**The ionisation energy of films with (100) faces and the search for a target value**

The task was to find which of 8 films with (100) faces had an ionisation energy of 8.0 eV, within 0.1 eV. The ionisation energy was calculated with PBE+D3(BJ) in VASP 6.6.1 for one candidate at a time. The atomic positions and cell shapes came from an earlier relaxation with PBEsol. For each candidate, the band gap was known from earlier calculations. The values were as follows.

| candidate | crystal structure | film | band gap (eV) |
|---|---|---|---|
| SiGe2Sn(100) | Pmn2_1 | 10.3 Å, H-capped | 0.92 |
| Rb2S3(100) | Cmc2_1 | 11.0 Å | 1.47 |
| SiGeN2O(100) | P2_1 | 19.2 Å | 2.99 |
| BaZnAsF(100) | P4/nmm | 6.3 Å | 0.65 |
| BaIF(100) | P4/nmm | 9.2 Å | 3.71 |
| Al4N3F3(100) | C2 | 16.2 Å | 1.68 |
| SiO2(100) | P4_32_12 | 7.5 Å | 5.71 |
| InAgSe2(100) | P4/nmm | 7.9 Å | 0.16 |

Earlier results for films with (100) faces showed that those with a larger band gap mostly had a higher ionisation energy, and this was used to guide the choice of candidates.

The search began with BaZnAsF(100). Its ionisation energy came out as 3.5 eV. The value was too low. The next candidate therefore had a larger band gap: SiO2(100), with 5.71 eV, which gave 8.0 eV. This crystal was therefore the one sought, found after two runs.